We want the pressure at which NaMgHBr2 (Pmmm) has a lattice parameter a of 3.675 Å, within 0.003 Å. The calculations for this are done with PBEsol in VASP. For this question, the runs are limited to 0, 0.5, 1, 1.5 and 2 GPa. Other settings cannot be computed here.

Our first run is at 2 GPa. It gives 3.645 Å.

Our result is too low, so we need to move the setting. We know that pressure usually shortens the lattice parameters. That points us to 1.5 GPa, which gives 3.660 Å.

If we draw a straight line through the last two results, it hits the target at about 1.00 GPa. We run the nearest available setting, 1 GPa, and get 3.675 Å.

Good, that lies within the tolerance of the target value. The search ends here.

The table below lists every run described above, in the order in which it was made.

| pressure (GPa) | a (Å) |
|---|---|
| 2 | 3.645 |
| 1.5 | 3.660 |
| 1 | 3.675 |